The target is a mean nearest-neighbour distance of 1.973 Å for AlGaInN3 (Cm), with a tolerance of 0.001 Å. The setting varied is the strain along [100] under uniaxial stress. Each run uses PBE in VASP. Calculations are available only at 0, +1, +2 and +3 %.

The starting point is 0 %. There the value is 1.970 Å. A result that is too low calls for a change of setting. The change is chosen because stretching a crystal usually moves its atoms apart. +2 % is taken next. It yields 1.976 Å. A linear estimate gives about +1.0 %. The run is made at +1 %, as close as the settings allow. The result is 1.973 Å. The tolerance is met. The search took three runs in total.